## On the choice of pressure for a given volume per atom of Fe2PBr (R-3m)

Calculations with PBEsol, performed in VASP, are used to determine the pressure at which the volume per atom of Fe2PBr (R-3m) equals 14.06 Å³ to within 0.05 Å³. Within this study, a crystal can be evaluated at 0, 3, 6 and 9 GPa only.

The search begins at 0 GPa, where the result is 14.43 Å³. So far the value is too high. It is known that pressure lowers the volume per atom. The search therefore moves to 3 GPa, and the result is 14.08 Å³. With this result inside the tolerance, the search is complete after two runs.